For SiGe (P-6m2), the biaxial strain in the (10-10) plane is sought at which the band gap equals 0.276 eV to within 0.005 eV. The band gap is calculated with PBE using FLEUR MaX-R8.1. It should be recorded that runs were possible at -1.5, -1, -0.5 and 0 % and at no other settings.

The series began at 0 %, with a result of 0.327 eV. Because the first run was made at the extreme setting and its result was too high, the search can proceed in one direction only. The run at -0.5 % followed and gave 0.305 eV. The last two results, joined by a straight line, indicate roughly -1.16 %. At -1 %, the closest setting, the result was 0.279 eV. This result falls within the accepted tolerance around the target of 0.276 eV. No further setting was tested.